### Selecting from crystals that contain selenium a crystal of given effective hole mass

We seek, among 9 crystals that contain selenium, a crystal with an effective hole mass of 0.13 mₑ to within 0.02 mₑ. Each candidate is calculated in turn with PBEsol, using the unnamed plane-wave code. The table below gives the band gap of every candidate, taken from earlier calculations.

```
candidate       structure  band gap (eV)
MgZnCd6Hg2Se10         P1            0.3
RuTeSe             Pmn2_1            0.5
Zn2CdHgSe2S2           Pm            0.4
MgCu2SiSe3S            Cm            1.0
Mg6Se5S              C2/m            1.9
Pb4Te2SeS            P2/m            0.4
Ba5SeS4              C2/m            2.0
MgCdSeS                Cm            1.5
MgZn4SeS4             R3m            1.6
```

For crystals that contain selenium, earlier results suggest a simple guide: a larger band gap usually comes with a larger effective hole mass. The choice of candidates follows this rule.

A first calculation, for Mg6Se5S, gives 0.37 mₑ. The value is above the target, and the next candidate is therefore RuTeSe, whose band gap of 0.5 eV is smaller. Its result is 0.50 mₑ. With RuTeSe the result moves away from the target rather than towards it. The band gap is thus not all that matters, though it still guides the further search. As the last result is too high, we move to MgZnCd6Hg2Se10, whose band gap is smaller at 0.3 eV, and obtain 0.11 mₑ. This meets the target 0.13 mₑ within the tolerance, and the search among the crystals concludes after three runs.